Among 13 silicon-doped crystals that contain phosphorus, we look for a maximum gap near the Fermi level of 1.53 eV within 0.08 eV. Candidates are run one after another with r2SCAN in VASP 6.6.1. From earlier calculations, the distance to the site's neighbours of every candidate is already known:

```
candidate    crystal structure                      defect  mean distance to neighbours (Å)
Al2SbP                     R3m  Si-doped, cell of 28 atoms                           2.4127
Al4GaP5                   Imm2  Si-doped, cell of 30 atoms                           2.2799
Al6AsP5                     Cm  Si-doped, cell of 36 atoms                           2.4259
Al3In2As3P2                R3m  Si-doped, cell of 30 atoms                           2.4537
GaIn3As2P2                 R3m  Si-doped, cell of 32 atoms                           2.4765
B12AsP                     R3m  Si-doped, cell of 56 atoms                           2.0078
AlBPN                     P3m1  Si-doped, cell of 36 atoms                           1.7781
AlIn3As2P2                Pmm2  Si-doped, cell of 32 atoms                           2.5518
In4SbAsP2                P-42m  Si-doped, cell of 32 atoms                           2.5507
AlGaAsP                    R3m  Si-doped, cell of 28 atoms                           2.3480
AlInAsP                   Pmm2  Si-doped, cell of 32 atoms                           2.3806
Sr3P4                     Fdd2  Si-doped, cell of 28 atoms                           2.2663
ScPO4                 I4_1/amd  Si-doped, cell of 36 atoms                           1.6174
```

Among silicon-doped crystals that contain phosphorus, a larger distance to the site's neighbours has mostly gone with a smaller maximum gap near the Fermi level in earlier results, and the search uses this as a guide. Starting from Si-doped Sr3P4, the calculated maximum gap near the Fermi level is 0.37 eV. Too low. Moving to a smaller distance to the site's neighbours, we try Si-doped AlBPN (1.7781 Å) and get 1.51 eV. The search is therefore over: this crystal meets 1.53 eV.